Calculations with PBE in GPAW are used to find a suitable share of Si replaced by Ge for SiC (single layer). The target is an in-plane Young's modulus of 160.94 N/m. The tolerance is 1.00 N/m. The available settings are limited to 0, 25, 50, 75 and 100 %.

A first calculation is made at 100 %. It returns 141.71 N/m. An extreme setting was used first. Its result is too low. This leaves the settings on one side only. The workflow selects 75 % from them and obtains 145.95 N/m. The last step went in the right direction but not far enough. The next run goes further, to 50 %. It gives 150.70 N/m. The direction was right, but the step was too small. A run at 25 %, further along, follows. The result is 155.68 N/m. The value approached the target but did not reach it. The setting is moved further, to 0 %. There the value is 161.19 N/m. This meets the tolerance. The workflow ends the search.